The aim is to find, among 13 crystals of three elements, one with an effective hole mass of 1.492 mₑ, within 0.070 mₑ. Candidates are calculated one at a time with PBE in VASP.

Earlier calculations give the band gap for each candidate, as listed below.

| candidate | structure | band gap (eV) |
|---|---|---|
| ZrSiC2 | Cm | 0.34 |
| Li4S3O | P3m1 | 0.58 |
| Sc3AlN4 | P-43m | 2.43 |
| Cu3Ag3N2 | P-4m2 | 0.51 |
| Pb6Te5O | C2/m | 0.66 |
| CaSnS2 | R-3m | 1.27 |
| Nb3Al3N8 | Pm | 1.71 |
| MgZn7O8 | R3m | 0.78 |
| GaIn5P6 | P-4m2 | 0.52 |
| HfGe3F10 | Pmmm | 2.71 |
| Mn2SO4 | P2/c | 0.33 |
| NbGaO4 | Pmc2_1 | 2.59 |
| ZrMo2O8 | C2/c | 2.86 |

Among crystals of three elements, a larger band gap has mostly gone with a larger effective hole mass in earlier results. The search uses this as a guide.

1. Pb6Te5O is the first candidate. Its effective hole mass is 0.194 mₑ.
2. Since the result is too low, Sc3AlN4 is chosen for its larger band gap (2.43 eV). It gives 2.011 mₑ.
3. From a linear estimate through the last two results, the target lies near a band gap of 1.92 eV. The closest remaining candidate is Nb3Al3N8, at 1.71 eV, giving 1.514 mₑ.

With the target of 1.492 mₑ met within the tolerance, this crystal is the one that was looked for.